Task: find the biaxial strain in the (001) plane that gave W (bcc) a basal-plane Drude plasma energy of 8.0 eV, to within 0.1 eV. The calculations were done with PBE in FLEUR MaX-R8.1. Before these calculations, the crystal structures had been relaxed with PBEsol. Only -3, -1.5, +1.5 and +3 % were open to calculation, so the answer had to be chosen from among these values.

The search started with a run at +3 %, which gave 7.3 eV. With the first run at the end of the available range and its result too low, every remaining candidate lay on one side. We took +1.5 % next and obtained 7.5 eV. The last step went the right way but not far enough, so the next run was made further on, at -1.5 %. It gave 8.0 eV. This fell within the tolerance, so the search was complete after three runs.